### Finding the pressure that gives Cu5W (P6_322) the lattice parameter a we want

At which pressure does Cu5W (P6_322) reach a lattice parameter a of 4.4233 Å, within 0.0040 Å? We answer that by running WC calculations in SIESTA 5.4.2. Keep in mind that the choices are 0, 3, 6, 9 and 12 GPa. We can't do a run at any other setting.

The first run, at 0 GPa, gives 4.4458 Å. We know that pressure usually shortens the lattice parameters. With the current value too high, the sensible next step is 3 GPa, and that gives 4.4258 Å. So we're within the tolerance, and that ends the search.